**Ionisation energy across films that contain silicon: looking for a match**

I want to find which of 12 films that contain silicon has an ionisation energy of 8.06 eV, within 0.10 eV. I calculate the ionisation energy for one candidate at a time with PBEsol in VASP 6.6.1. The band gap for every candidate is known from previous runs. Here they are:

\begin{tabular}{lrrr}
\hline
candidate & crystal structure & film & band gap (eV) \\
\hline
SiO2(010) & Pna2\_1 & 10.6 Å & 3.710 \\
Si3GeSn2(11-20) & P3m1 & 6.2 Å, H-capped & 1.396 \\
Si2SnN4(010) & P2\_1/m & 6.1 Å & 0.761 \\
ZrSiC2(11-20) & R3m & 6.6 Å & 0.747 \\
Zr3Si3Se4O8(001) & – & 8 Å, Se at the surface & 0.275 \\
CdAg2SiTe4(100) & I-42m & 6.3 Å & 1.488 \\
SiGeN2O(001) & P2\_1 & 4.8 Å & 2.478 \\
Si4H(0001) & – & 13 Å, H-capped, H at the surface & 0.607 \\
Cd2Si2AsP3(11-20) & – & 8 Å, As at the surface & 0.476 \\
Si3GeC2(100) & Imm2 & 7.8 Å & 0.158 \\
HfSiC2(11-20) & P3m1 & 8.2 Å & 0.467 \\
Zr3Si3Br2N6F4(010) & – & 7 Å, Br at the surface & 2.763 \\
\hline
\end{tabular}

Previous results for films that contain silicon link a larger band gap with a higher ionisation energy in most cases, and I choose the next candidate with that in mind.

First run: Si3GeC2(100), with an ionisation energy of 5.16 eV. Below target. Next candidate: SiGeN2O(001), band gap 2.478 eV, which is larger. It gives 6.55 eV. That is too low, so next is a crystal with a larger band gap: SiO2(010), at 3.710 eV. It gives 8.01 eV. This is within tolerance, so the search ends here after three runs.